### A search through crystals of space group P4/mmm that contain molybdenum for a given bulk modulus

This search covers 10 crystals of space group P4/mmm that contain molybdenum. The goal is a bulk modulus of 199.3 GPa, within 5.0 GPa. Candidates are calculated one at a time with PBE in VASP 6.6.1.

The mean nearest-neighbour distance of each candidate was calculated earlier. The next table gives these values.

```
candidate  mean nearest-neighbour distance (Å)
AlMo3                                    2.729
CuMo                                     2.592
VMoC2                                    2.133
TiRu2Mo                                  2.646
AlCo2Mo                                  2.499
TiTaMo2                                  2.769
TiAl5CoMo                                2.649
TaMoC2                                   2.213
CoRu2Mo                                  2.661
NiMo                                     2.637
```

Earlier results for crystals of space group P4/mmm that contain molybdenum show a trend. Those with a larger mean nearest-neighbour distance mostly have a lower bulk modulus. We use this to choose the next candidate. The first calculation is for AlMo3. It gives 212.0 GPa. This is too high. So we pick a crystal with a larger mean nearest-neighbour distance: TiTaMo2, with 2.769 Å. It gives 196.2 GPa. The result is close enough to the target. This crystal is the answer.